VAlO4 (I-4m2): volume per atom against biaxial strain in the (100) plane

We look for the biaxial strain in the (100) plane that brings the volume per atom of VAlO4 (I-4m2) to 10.50 Å³. A deviation of 0.01 Å³ is allowed. The method is PW91, in SIESTA. We can run the calculation at -0.5, 0, +0.5 and +1 % only.

We begin at 0 % and get 10.43 Å³. At this point the value is too low. The next setting follows from a known fact: stretching a crystal usually gives it more volume. So we take +0.5 %. This gives 10.50 Å³. This meets the target 10.50 Å³. No further runs are needed.